We look for the strain along [100] under uniaxial stress that brings the mean nearest-neighbour distance of SiGeN2O (Cc) to 1.686 Å within 0.001 Å, calculating with PET-MAD-S 1.6+D3(BJ) in UPET. Calculations are available only at the following settings: -2, -1, 0, +1 and +2 %.

Starting at 0 %, the result is 1.690 Å. The value so far is too high. Since stretching a crystal usually moves its atoms apart, the next run moves to -1 %, which gives 1.688 Å.

A straight line through the last two runs reaches the target at about -2.0 %. The nearest available setting is -2 %, which gives 1.686 Å. With this the target of 1.686 Å is met within the tolerance, and the search is complete.